Target: a band gap of 2.846 eV for BeSe (zinc blende), within 0.010 eV. Setting: pressure. Method: r2SCAN in VASP. For this, the options are 0, 4, 8 and 12 GPa, with nothing outside that list.

First up is 0 GPa, giving 3.129 eV. Run one used an extreme setting, and its value was too high. That leaves settings on one side only, and 8 GPa comes next, giving 2.933 eV. Using a straight line through the two latest runs, the estimate is about 11.6 GPa. The nearest setting available is 12 GPa. Result: 2.844 eV. After three runs, the target is met at 12 GPa, where the result is 2.844 eV.